Finding the biaxial strain in the (110) plane that gives Cs2SnI6 (Fm-3m) the wanted density

To find out at which biaxial strain in the (110) plane the density of Cs2SnI6 (Fm-3m) equals 4.413 g/cm³ within 0.006 g/cm³, a series of PBE runs was made in the unnamed plane-wave code. Runs exist for -1, -0.5, 0, +0.5 and +1 % and for no other settings.

The search begins at 0 %, with a result of 4.358 g/cm³.

The value so far is too low. Since stretching a crystal usually lowers its density, the next setting to try is -1 %, which gives 4.413 g/cm³.

This is close enough to the target of 4.413 g/cm³, and the search ends after two runs.